One at a time, 8 crystals of space group C2/m are examined with PET-OMAD-S in UPET to find a crystal whose maximum zone-centre phonon frequency without LO shift comes to 742 cm⁻¹, within 20 cm⁻¹.

Each candidate's mean nearest-neighbour distance is known from earlier work of this kind and is shown in the following table.

```
candidate,mean nearest-neighbour distance (Å)
Tl2PbSe3,2.98
Li2Au5,2.72
BaC2,1.82
RbYAl8,2.74
Zr2Ti3N5,2.13
Zr6C5,2.25
HfMoN2,2.18
Cu2AgSn2,2.64
```

Previous results for crystals of space group C2/m reveal that the mean nearest-neighbour distance and the maximum zone-centre phonon frequency without LO shift tend to move in opposite directions, those with a larger mean nearest-neighbour distance mostly having a lower maximum zone-centre phonon frequency without LO shift. This helps to narrow the search.

For HfMoN2, the first crystal examined, the result is 603 cm⁻¹. With the value below the target, Zr2Ti3N5 is chosen for its smaller mean nearest-neighbour distance of 2.13 Å. Its result is 613 cm⁻¹. The result falls short of the target, and the search turns to a smaller mean nearest-neighbour distance. The choice is BaC2, at 1.82 Å, which yields 1845 cm⁻¹. The results gathered so far, read alongside the guiding rule, place the mean nearest-neighbour distance of the sought crystal somewhere between 1.82 Å and 2.13 Å. No untested candidate sits within those bounds, and so the search ends here. The closest value came from Zr2Ti3N5, with 613 cm⁻¹.